The task was to find, by calculation with PBEsol in VASP 6.6.1, the biaxial strain in the (001) plane at which FeNi3 (I4/mmm) has an in-plane stress of -3.36 GPa within 0.70 GPa. I should say that runs are possible at -2.4, -1.2, +1.2 and +2.4 % and at nothing in between.

The first setting tried was +2.4 %, and it gave 5.55 GPa. The value so far is too high. Since more stretching needs more tensile stress, the next setting belongs on the side that corrects this, so I tried -1.2 %, which gives -3.69 GPa. That meets the target within the tolerance, so there was no need to go further. In all, the search used two runs. An interpolation between the runs suggests that exactly -3.36 GPa would be reached near -1.07 %.